At what pressure does the minimum direct gap of HfSnO4 (Cmmm) reach 5.131 eV within 0.020 eV? Runs with GLLB-SC in GPAW settle this. All structures were first relaxed with PBEsol and then used for these calculations. Calculations are available only at 0, 2.5, 5 and 7.5 GPa, so the answer must be chosen from these settings.

The search begins at 0 GPa with a value of 4.885 eV. The value from the first run, made at a limiting setting, falls below the target. The search therefore continues on the only side left, where 5 GPa gives 5.128 eV. This agrees with the target of 5.131 eV within the tolerance, so the search ends after two runs.